Screening crystals of space group Amm2 that contain silicon for a target longitudinal speed of sound

The question is which of 12 crystals of space group Amm2 that contain silicon has a longitudinal speed of sound of 5.7 km/s, within 0.2 km/s. I calculate the longitudinal speed of sound for one candidate at a time with SevenNet-0 in SevenNet 0.13.0.

For every candidate I already have the mean atomic mass:

```
candidate	mean atomic mass (u)
Ti2TaPd3Si3	76
Al4SiSnO10	26
MgZnSi4O10	23
NbW4MoSi8Ge4	80
Sc2SiGe	48
Ti3NbSi8	38
Zr2VRu3Si3	69
SiGe6Pb	84
Si3Ge4Pb	73
W2Si3Ge	87
La2SiGe	95
MgSiSnO5	31
```

Among crystals of space group Amm2 that contain silicon, a higher mean atomic mass has mostly gone with a lower longitudinal speed of sound in earlier results. I let this guide my choice.

1. The first candidate is SiGe6Pb, which gives 3.4 km/s.
2. The last value is too low. I continue with Sc2SiGe, whose mean atomic mass of 48 u is lower, and get 5.7 km/s.

This crystal is the one I was looking for, so the search ends here.